Maximum zone-centre phonon frequency without LO shift screening across crystals of space group P-3m1

Question: which of 11 crystals of space group P-3m1 has a maximum zone-centre phonon frequency without LO shift of 616.44 cm⁻¹, within 20.00 cm⁻¹? Maximum zone-centre phonon frequency without LO shift was calculated one candidate at a time with PET-OMAD-S+D3(BJ) in UPET. Mean atomic mass is available for all candidates beforehand:

```
candidate   mean atomic mass (u)
Sc2Al3InN6                 30.81
Hf2SN2                     83.41
Al2SeS                     41.25
K2BaS2                     55.93
AlInCu2O4                  41.61
Sc2Ga3InN6                 41.50
Y3Sc2InN6                  46.29
YSc2N3                     36.81
NiO2                       30.23
BaNa2S2                    49.49
MoTeSe                    100.84
```

In crystals of space group P-3m1, the mean atomic mass and maximum zone-centre phonon frequency without LO shift have mostly moved in opposite directions in earlier results: a higher mean atomic mass, a lower maximum zone-centre phonon frequency without LO shift. That is used to pick the next candidate.

The first run, for AlInCu2O4, gives 760.20 cm⁻¹. Above target, so the next candidate has a higher mean atomic mass: K2BaS2 at 55.93 u. It gives 207.05 cm⁻¹. Linear estimate from the last two points: mean atomic mass about 45.33 u. Nearest candidate left: Y3Sc2InN6 at 46.29 u. Result: 613.50 cm⁻¹. This crystal meets the target within the tolerance. Total: three runs.